## Finding the pressure that gives Ga2TeSe (P-6m2) a chosen volume per atom

We look for the pressure that brings the volume per atom of Ga2TeSe (P-6m2) to 24.7 Å³, within 0.1 Å³, using PET-MAD-S 1.6+D3(BJ) calculations in UPET. The accessible settings are limited to 0, 1, 2, 3 and 4 GPa.

The search starts at 0 GPa, which gives 27.2 Å³. So far the value is too high, and pressure lowers the volume per atom. Hence the next run uses 2 GPa. Result: 25.6 Å³.

A linear estimate from the last two runs gives about 3.1 GPa. The next run uses the nearest setting, 3 GPa, and gives 25.0 Å³. Not far enough yet. At 4 GPa, further in the same direction, the result is 24.5 Å³. Neither 3 GPa nor 4 GPa, which are neighbours, gives a result within the tolerance of the target, although 24.7 Å³ lies between their results. The best is 4 GPa at 24.5 Å³. Interpolating linearly gives about 3.6 GPa for the target.